The question addressed here is which strain along [010] under uniaxial stress brings the mean nearest-neighbour distance of AlGa2InSb4 (Pmm2) to 2.724 Å, to within 0.001 Å, and it is answered by a series of PET-OMat-S calculations with UPET 0.3.1. Only the settings 0, +1.5, +3 and +4.5 % are admissible in the runs, which means that the search proceeds over these values alone.

The search opens with a run at 0 %, which gives 2.717 Å. As the current result is too low and stretching a crystal usually moves its atoms apart, the search continues on the side this indicates, with +1.5 %. That run gives 2.725 Å. The result therefore agrees with the target of 2.724 Å within the tolerance, and no further runs are needed. Interpolation between the results places the exact value of 2.724 Å at about +1.31 %.